At which biaxial strain in its plane does the maximum atomic spin moment of TaNb2VS8 (single layer) reach 1.084 μB, within 0.040 μB? This is answered by calculations with PBE in VASP. Calculations are available only at the following settings: -2.4, -1.2, 0, +1.2 and +2.4 %.

Starting at -2.4 %, the calculation gives 0.790 μB. An extreme setting was used first, and the value it produced is below the target. Because no setting lies further out, the search proceeds inward to -1.2 %, which gives 1.009 μB. The last step went in the right direction but not far enough. The next run is at 0 %, further on, and gives 1.215 μB. Neither -1.2 % nor 0 % gives a result within the tolerance, although these neighbouring settings bracket the target of 1.084 μB. Of the two, -1.2 % is closer, with 1.009 μB. Interpolating linearly between them gives about -0.8 % for the target.

In order of execution, the runs described above are as follows.

```
strain (%)  max. spin moment of an atom (μB)
-2.4                                   0.790
-1.2                                   1.009
0                                      1.215
```